### Finding the right biaxial strain in the (001) plane for a chosen volume per atom in Ga2SbAs (P-4m2)

The question here is which biaxial strain in the (001) plane brings the volume per atom of Ga2SbAs (P-4m2) to 27.20 Å³, within 0.02 Å³. We answer it with PBE calculations in SIESTA. Results can be obtained for -0.5, 0, +0.5 and +1 % and nothing in between.

A first calculation at 0 % yields 27.37 Å³. Physics gives a clear hint here, since stretching a crystal usually gives it more volume. As the value so far is too high, the next step is −0.5 %, which yields 27.21 Å³. This is close enough to the target of 27.20 Å³, and the search stops.